Exercise: a search through crystals of space group P3m1 for a chosen maximum zone-centre phonon frequency without LO shift

The task is to find, among 13 crystals of space group P3m1, a crystal whose maximum zone-centre phonon frequency without LO shift is 246 cm⁻¹ within 20 cm⁻¹. We use SevenNet-l3i5 in SevenNet and calculate one candidate after the other.

The table below lists the bulk modulus for each candidate, taken from earlier calculations.

```json
[
  {"candidate": "CoNiRuGe6", "bulk modulus (GPa)": 119.62},
  {"candidate": "ZrNbC", "bulk modulus (GPa)": 149.98},
  {"candidate": "NbCrC", "bulk modulus (GPa)": 211.19},
  {"candidate": "TiAlCo8W2", "bulk modulus (GPa)": 210.72},
  {"candidate": "Hg4TeSe3", "bulk modulus (GPa)": 38.84},
  {"candidate": "AlGa2As3", "bulk modulus (GPa)": 61.39},
  {"candidate": "NbSi7C8", "bulk modulus (GPa)": 202.49},
  {"candidate": "Mn4SeS3", "bulk modulus (GPa)": 66.10},
  {"candidate": "MgSnN2", "bulk modulus (GPa)": 105.88},
  {"candidate": "Ni3Se2S", "bulk modulus (GPa)": 70.06},
  {"candidate": "Y2GaN3", "bulk modulus (GPa)": 113.16},
  {"candidate": "NiCu2AuSn4", "bulk modulus (GPa)": 82.43},
  {"candidate": "AlGaInSb3", "bulk modulus (GPa)": 34.61}
]
```

We pick candidates with one trend in mind. In earlier results for crystals of space group P3m1, a higher bulk modulus mostly came with a higher maximum zone-centre phonon frequency without LO shift.

Our first run is for Y2GaN3, which gives 606 cm⁻¹. Since we are above the target, we move to a lower bulk modulus and try AlGaInSb3, with a bulk modulus of 34.61 GPa. This gives 261 cm⁻¹. That meets the target of 246 cm⁻¹ within the tolerance, so this is the crystal we wanted.